To find the share of Ba replaced by Li at which Ba (bcc) has a density of 2.11 g/cm³, within 0.20 g/cm³, a series of PBEsol calculations was run in VASP. Runs can be performed at 0, 25, 50, 75 and 100 %, and at no settings in between.

The search begins at 100 %, with a result of 0.57 g/cm³. The opening run sat at one end of the available settings, and the value it produced was too low. The remaining candidates all lie on one side, so 75 % comes next. Its result is 2.01 g/cm³. This is within the tolerance of the target, so the search ends here.